We have 13 crystals that contain zirconium and want the one whose mean nearest-neighbour distance is 2.0521 Å, give or take 0.0300 Å. Using PBEsol in VASP 6.6.1, we compute the mean nearest-neighbour distance candidate by candidate. The table below gives the mean atomic mass of each candidate, which is known beforehand.

| candidate | structure | mean atomic mass (u) |
|---|---|---|
| La4Zr2HfO12 | R-3 | 58.35 |
| Zr3Hf2Pb | P-6m2 | 139.64 |
| ZrWC2 | P-6m2 | 74.77 |
| Ba2Zr3HfSn2O12 | Cm | 57.81 |
| ZrTiIr4 | F-43m | 151.33 |
| CaZrPt6B | P4mm | 145.84 |
| MgZr2N3Cl | P4/mmm | 40.60 |
| ZrHfTi2Si4 | Pmm2 | 59.72 |
| CaZrCuO4 | I4mm | 36.98 |
| ZrHf2Pb3O9 | Amm2 | 80.92 |
| Zr2Hf2NbC3N2 | Imm2 | 69.64 |
| Zr2GaTlO6 | Amm2 | 55.25 |
| Zr5AlSiC3 | R3m | 54.72 |

Earlier results give a guide for crystals that contain zirconium: when the mean atomic mass is higher, the mean nearest-neighbour distance is mostly larger as well.

1. We begin with MgZr2N3Cl, which gives 2.2128 Å.
2. Too high, so we move to a lower mean atomic mass and try CaZrCuO4 (36.98 u), which gives 2.0295 Å.

This is the crystal we were looking for, found after two runs.